Searching among crystals of three elements for a prescribed effective electron mass

Which of 14 crystals of three elements attains an effective electron mass of 0.59 mₑ, within a tolerance of 0.03 mₑ? Candidates are calculated in turn, at the PBEsol level in Elk 10.4.9. The geometries used here are those obtained from an earlier relaxation with PBE.

For each candidate the band gap has been computed before, and the results are set out here.

| candidate | structure | band gap (eV) |
|---|---|---|
| YNbO4 | Cmmm | 2.2 |
| NaLiCl2 | P4/mmm | 5.2 |
| NaYF4 | R-3m | 6.7 |
| ScInN2 | P4/nmm | 0.5 |
| ScH2F | P4/mmm | 2.0 |
| K2Sn2O3 | R-3m | 1.2 |
| Al3As2P | P3m1 | 1.3 |
| Ag3BrCl2 | P-6m2 | 0.6 |
| B2PN | P-4m2 | 0.4 |
| Ga2CS | P3m1 | 1.0 |
| YAlO3 | P3m1 | 2.5 |
| TiNiSi | half-Heusler | 0.8 |
| BaTiO3 | cubic perovskite | 1.7 |
| YInN2 | P4/nmm | 0.7 |

Among crystals of three elements, a larger band gap has generally gone together with a larger effective electron mass in earlier results. The search makes use of this. Starting with YNbO4, one obtains an effective electron mass of 0.87 mₑ. Being too high, the result points towards a smaller band gap. The choice falls on B2PN (0.4 eV), which gives 0.26 mₑ. A linear estimate places the target at a band gap of about 1.4 eV, and the remaining candidate nearest to it is Al3As2P, whose band gap is 1.3 eV. Its result is 0.32 mₑ. The next candidate, ScH2F, has a larger band gap, namely 2.0 eV, since the last result was too low. Its value is 0.98 mₑ. Of the candidates not yet calculated, BaTiO3, with a band gap of 1.7 eV, lies nearest to the linear estimate of 1.6 eV. It gives 0.58 mₑ. The target of 0.59 mₑ is matched to within the tolerance, and the search among the crystals stops here.